The goal was to identify which of 9 crystals of space group P-3m1 has a Fermi velocity of 3.912 ×10⁵ m/s to within 0.100 ×10⁵ m/s. For this purpose, the Fermi velocity was calculated with r2SCAN in GPAW 26.7.0, one candidate after another. The structures entering the calculations were taken from an earlier relaxation with PBE. The table below gives the known mean atomic mass for every candidate.

```
candidate  mean atomic mass (u)
NiPdBi2                     146
NiAuBi2                     168
CuAu2                       152
TiCrTe2                      89
HfMoP2                       84
TiCrS2                       41
MnCrSe2                      66
MnMoP2                       53
ZrMoN2                       54
```

Since earlier results for crystals of space group P-3m1 show that a higher Fermi velocity is mostly found where the mean atomic mass is higher, the search was directed accordingly.

The first candidate, ZrMoN2, gives a Fermi velocity of 3.588 ×10⁵ m/s. This is below the target, so we turned to a crystal with a higher mean atomic mass, namely HfMoP2 (84 u), which gives 3.944 ×10⁵ m/s. Its value matches the target of 3.912 ×10⁵ m/s within the tolerance, so this is the crystal that was sought.